# Picking out one of the crystals of two elements by its volume per atom

Our goal is a volume per atom of 9.70 Å³, within 0.50 Å³, among 10 crystals of two elements. We compute the volume per atom of one candidate after another with HF in the unnamed code. The table lists the mean atomic mass of each candidate, which we already know.

```json
[
  {"candidate": "GaAs (zinc blende)", "mean atomic mass (u)": 72.3},
  {"candidate": "AlN (wurtzite)", "mean atomic mass (u)": 20.5},
  {"candidate": "BN (zinc blende)", "mean atomic mass (u)": 12.4},
  {"candidate": "NbTe (WC type)", "mean atomic mass (u)": 110.3},
  {"candidate": "SiC (zinc blende)", "mean atomic mass (u)": 20.0},
  {"candidate": "HfN (CsCl type)", "mean atomic mass (u)": 96.2},
  {"candidate": "MgO (rock salt)", "mean atomic mass (u)": 20.2},
  {"candidate": "BP (zinc blende)", "mean atomic mass (u)": 20.9},
  {"candidate": "MnO (zinc blende)", "mean atomic mass (u)": 35.5},
  {"candidate": "AlRu (CsCl type)", "mean atomic mass (u)": 64.0}
]
```

The choice follows a trend seen in earlier results for crystals of two elements. Those with a higher mean atomic mass mostly have a larger volume per atom.

First we calculate MnO, which gives a volume per atom of 14.46 Å³. That is too high, so we turn to a crystal with a lower mean atomic mass: BN, with 12.4 u. It gives 5.83 Å³. A straight line through the last two results puts the target at a mean atomic mass of about 22.8 u. Of the candidates left, BP comes nearest (20.9 u), and it gives 12.05 Å³. Joining the last two results with a straight line, we expect the target near a mean atomic mass of 17.7 u. The nearest candidate left is SiC, with 20.0 u. It yields 10.41 Å³. The four runs do not produce a match. We expect the wanted crystal to have a mean atomic mass between 12.4 u and 20.0 u, based on the results so far and the guiding rule, yet no untried candidate falls between these values. The closest result remains 10.41 Å³, for SiC.